Goal: a minimum direct gap of 4.485 eV, within 0.200 eV, among 13 crystals that contain silicon. Candidates are run singly with rSCAN in GPAW.

The volume per atom of each candidate is known from earlier calculations and is listed below.

```
candidate    structure  volume per atom (Å³)
SiGe5             P3m1                 22.37
SiGe              Ama2                 21.40
SiGe3             P3m1                 22.11
Si3Ge            P-4m2                 20.75
SiGe             P-6m2                 21.39
Mg4SiSnO8        F-43m                 10.36
SiGe             P-3m1                 21.39
Si5Ge             P3m1                 20.54
SiC        zinc blende                 10.33
SiS2             I-42d                 22.26
SiGe              Imm2                 21.41
SiC           wurtzite                 10.35
SiGe              Pmma                 21.40
```

The choice is guided by earlier results for crystals that contain silicon: where the volume per atom is larger, the minimum direct gap is mostly smaller.

1. Candidate one, SiGe (P-6m2), yields 0.791 eV.
2. The value is too low. Mg4SiSnO8, whose volume per atom is smaller at 10.36 Å³, gives 4.039 eV.
3. The result is below target. Next is SiC (zinc blende), with a smaller volume per atom of 10.33 Å³, giving 5.075 eV.
4. The value is too high. SiC (wurtzite), whose volume per atom is larger at 10.35 Å³, gives 4.483 eV.

This is close enough to 4.485 eV. The crystal sought has been found after four runs.